We seek, among 12 crystals that contain copper, one whose formation energy is -1.1248 eV/atom within 0.0900 eV/atom, calculating the formation energy of one candidate at a time with r2SCAN in GPAW. Candidates and their known mean atomic mass:

<table>
<tr><th>candidate</th><th>structure</th><th>mean atomic mass (u)</th></tr>
<tr><td>CuAgHgSnSe4</td><td>Aem2</td><td>100.83</td></tr>
<tr><td>KNb2CuO6</td><td>R32</td><td>38.45</td></tr>
<tr><td>ZnCu2Pd</td><td>Heusler</td><td>74.72</td></tr>
<tr><td>LaCuO3</td><td>cubic perovskite</td><td>50.09</td></tr>
<tr><td>Ni2CuAg3Sn2</td><td>Pm</td><td>92.75</td></tr>
<tr><td>Ti2Cu5AgW2</td><td>P4mm</td><td>88.90</td></tr>
<tr><td>Ti2CuRu</td><td>P4/mmm</td><td>65.09</td></tr>
<tr><td>GaCuSeS</td><td>Pmm2</td><td>61.08</td></tr>
<tr><td>LuMgCuAs2</td><td>P3m1</td><td>82.53</td></tr>
<tr><td>Al3Cu3Ru4</td><td>Cm</td><td>67.59</td></tr>
<tr><td>Ga2CuAsS2</td><td>I-4m2</td><td>57.01</td></tr>
<tr><td>Cu2AgSn</td><td>R-3m</td><td>88.42</td></tr>
</table>

In earlier results for crystals that contain copper, the formation energy is mostly higher where the mean atomic mass is higher. This is used to select among the candidates.

Run 1, Cu2AgSn: 0.1384 eV/atom.

Since the last result is too high, the next candidate has a lower mean atomic mass: Ga2CuAsS2, at 57.01 u, giving -0.5997 eV/atom.

Too high, so a crystal with a lower mean atomic mass is next: KNb2CuO6, with mean atomic mass 38.45 u. It gives -2.3796 eV/atom.

The last two results, joined by a straight line, place the target near a mean atomic mass of 51.53 u. LaCuO3, with 50.09 u, comes nearest and gives -2.1981 eV/atom.

The search stops here with no crystal found for the target of -1.1248 eV/atom. By the rule of the search and the results so far, the mean atomic mass must lie between 50.09 u and 57.01 u, but every untried candidate lies outside this range. The closest result was that of Ga2CuAsS2, -0.5997 eV/atom. Total: four runs.